This section seeks the thickness of a film with (110) faces at which LiCl (rock salt) attains an electron affinity of 1.56 eV, to within 0.01 eV, using HSE06@PBE as implemented in GPAW. Structural relaxation had been performed earlier with r2SCAN, and the resulting crystal structures were used as they were. Calculations are available only at 3.6, 8.9, 14.3 and 19.7 Å, so the answer can be given only in terms of these settings.

The search begins at 8.9 Å, where the calculation yields 1.37 eV. This value is below the target, and to find out which way to proceed a second run is made at 19.7 Å, which gives 1.31 eV.

The change took the result further from the target, so the next calculation is made on the other side, at 3.6 Å, and returns 1.56 eV. Since this agrees with the target of 1.56 eV within the tolerance, no further runs are needed.